For Li2TaNbO6 (P4/m), runs with PBE in SIESTA 5.4.2 search for the pressure that brings the lattice parameter a to 5.4053 Å, within 0.0050 Å. At settings other than 0, 2, 4, 6 and 8 GPa, no runs can be done.

Starting at 8 GPa yields 5.3122 Å. Next is 4 GPa, chosen because pressure usually shortens the lattice parameters and the value so far is too low. It gives 5.3575 Å. From the last two results, a straight line suggests roughly -0.2 GPa. The nearest choice is 0 GPa, which gives 5.4087 Å. The target of 5.4053 Å is met within the tolerance, and the search is complete after three runs.